### Screening films that contain bismuth by ionisation energy

Goal: an ionisation energy of 5.446 eV, within 0.030 eV, among 8 films that contain bismuth. Candidates are calculated singly with LDA in GPAW. The geometries are those obtained by relaxing each crystal with PBE.

Previous calculations supply the band gap for all candidates. They are collected in the following table.

```
candidate           crystal structure                    film  band gap (eV)
Bi2SeO2(101)                   I4/mmm                   3.7 Å           1.63
In6BiSb3P2(11-20)                   –   7 Å, P at the surface           0.37
Ga4BiSbP2(11-20)                    –  8 Å, Bi at the surface           0.93
Ga3BiAs2(100)                   I-4m2                   4.2 Å           0.51
BiSeCl(010)                      Pnma                   4.2 Å           2.20
AlGaBiAs(11-20)                   R3m                   8.6 Å           0.56
In6BiSb3As2(11-20)                  –  7 Å, As at the surface           0.33
In2BiSb(11-20)                      –  7 Å, Bi at the surface           0.18
```

Among films that contain bismuth, a larger band gap mostly goes with a higher ionisation energy, as earlier results show. The search uses this to pick candidates.

First comes Ga3BiAs2(100), whose ionisation energy is 4.660 eV. This is too low, so the next candidate has a larger band gap: BiSeCl(010), at 2.20 eV. It gives 6.065 eV. Linear estimate for the band gap: about 1.46 eV. The nearest remaining candidate, Bi2SeO2(101) at 1.63 eV, gives 5.462 eV. This crystal is the one sought, and the search ends.